We look for the biaxial strain in the (111) plane that brings the band gap of SrTiO3 (cubic perovskite) to 3.002 eV, allowing a tolerance of 0.009 eV. The calculations use HSE06 in VASP. We take the structures as relaxed with PBE, a separate method from the one behind the tabulated values. Since calculations could be done at -1, 0, +1 and +2 % only, the question must be answered among these values.

A first calculation at 0 % yields 3.184 eV. The value is above the target. With only one point we cannot tell the direction, so we try +1 % as well, which gives 3.093 eV.

Drawing a straight line through the last two results, we expect the target near +2.0 %. We therefore run at +2 %, the closest available setting, and obtain 2.998 eV. Since this is within the tolerance of the target value, the search is complete after three runs.